Using LDA as run in Quantum ESPRESSO, calculations are performed for CdHgSeS (P3m1) at several values of the biaxial strain in the (0001) plane until its volume per atom lies within 0.05 Å³ of 26.32 Å³. Runs can be carried out only at -1, 0, +1 and +2 %, so the answer has to be found among these settings.

The initial run is made at 0 % and gives 25.92 Å³. So far the value is too low. Since stretching a crystal usually gives it more volume, the next setting should lie on the side that corrects this, and +2 % was chosen. It gave 26.46 Å³.

The target is enclosed by the runs at 0 % and +2 %. A calculation at +1 %, which lies between them, gives 26.19 Å³. The target of 26.32 Å³ lies between the results for +1 % and +2 %, which are neighbouring settings, yet neither result falls within the tolerance. The closest is +1 %, with 26.19 Å³. A straight line between the two results reaches the target at about +1.5 %.